# The minimum direct gap across crystals that contain aluminium and the search for a target value

Among 11 crystals that contain aluminium, we look for a minimum direct gap of 6.2 eV, allowing a tolerance of 0.2 eV. The minimum direct gap is computed with PBE+D4 in CP2K, one candidate at a time. The calculations start from structures that had been relaxed with PBEsol. The following table gives the mean atomic mass, which is known for all candidates.

| candidate | mean atomic mass (u) |
|---|---|
| AlInO3 (R32) | 38 |
| Al2Ga3As5 (R3m) | 64 |
| AlGa3As3P (R3m) | 61 |
| Al2O3 (R-3c) | 20 |
| Al2Ga3P5 (R3m) | 42 |
| AlSb (zinc blende) | 74 |
| AlGa3Sb4 (Cm) | 90 |
| AlGaIn3N5 (Cm) | 51 |
| Al3Ga5N8 (Cm) | 34 |
| Al2InAs2P (Cm) | 58 |
| AlN (rock salt) | 20 |

Earlier results for crystals that contain aluminium show that those with a higher mean atomic mass mostly have a smaller minimum direct gap. This tendency guides the choice among the candidates.

For Al3Ga5N8, the first candidate, the minimum direct gap comes out as 2.7 eV. Since the result is too low, the next candidate should have a lower mean atomic mass. We choose Al2O3, with 20 u, and obtain 6.1 eV. The search thus ends with this crystal, which meets the target within the tolerance.